Finding the pressure at which Sr2NbBiO6 (Pmm2) reaches the wanted density

Using SevenNet-0 in SevenNet 0.13.0, we search for the pressure at which the density of Sr2NbBiO6 (Pmm2) equals 6.2 g/cm³ within 0.1 g/cm³. Only the settings 0, 4, 8 and 12 GPa are available for runs.

The first run, at 0 GPa, gives 5.4 g/cm³.

So far the result is too low, and pressure raises the density. The search therefore moves to 8 GPa, giving 6.2 g/cm³.

The target, 6.2 g/cm³, is met within tolerance. Search complete.